# Selection from films that contain tellurium for a given ionisation energy

Search among 10 films that contain tellurium for an ionisation energy of 4.9 eV within 0.1 eV, calculating one candidate at a time with PBEsol in Quantum ESPRESSO. Earlier calculations give the band gap of each candidate:

| candidate | crystal structure | film | band gap (eV) |
|---|---|---|---|
| Ge3SnTe4(010) | Cm | 6.3 Å | 0.3 |
| Cd3TeSe2(10-10) | P6_3mc | 3.8 Å | 1.5 |
| ScAlTeC(11-20) | R3m | 3.8 Å | 1.4 |
| Cd3Hg2Te5(100) | I-4m2 | 4.6 Å | 1.5 |
| MgZnTe2(11-20) | R3m | 6.6 Å | 1.8 |
| Mg2TeS(11-20) | – | 9 Å, S at the surface | 2.7 |
| Zn5TeSe2S2(100) | Imm2 | 8.0 Å | 1.5 |
| Zn4TeSe2S(11-20) | P3m1 | 8.0 Å | 2.0 |
| MgHg2Te2S(100) | Imm2 | 4.5 Å | 1.0 |
| Mg5TeS4(11-20) | R-3m | 5.7 Å | 0.2 |

The choice is guided by earlier results for films that contain tellurium: where the band gap is larger, the ionisation energy is mostly higher.

Run 1 is MgZnTe2(11-20), with ionisation energy at 5.4 eV.

This is too high, so a crystal with a smaller band gap is taken next: MgHg2Te2S(100), whose band gap is 1.0 eV. It gives 5.3 eV.

The result is too high, so Ge3SnTe4(010) follows, its band gap smaller at 0.3 eV. Result 4.7 eV.

For the wanted crystal, the search rule and the results so far give a band gap between 0.3 eV and 1.0 eV. All untried candidates lie outside this range, so the search ends without a match. Ge3SnTe4(010) came closest, at 4.7 eV.